Target: an in-plane stress of 9.4 GPa ± 1.0 GPa for AlN (zinc blende). Parameter varied: biaxial strain in the (111) plane. Method: PBEsol, VASP. Calculations can be carried out at the following settings only: -2, -1, +1 and +2 %.

Starting at −2 %, the calculation yields −10.6 GPa.

At this stage the result is too low, and more stretching needs more tensile stress. Setting −1 % is therefore run next. It gives −5.1 GPa.

A straight line through the last two runs reaches the target at about +1.6 %. The nearest available setting is +2 %, which gives 9.2 GPa.

The value is within the tolerance, which ends the search after three runs.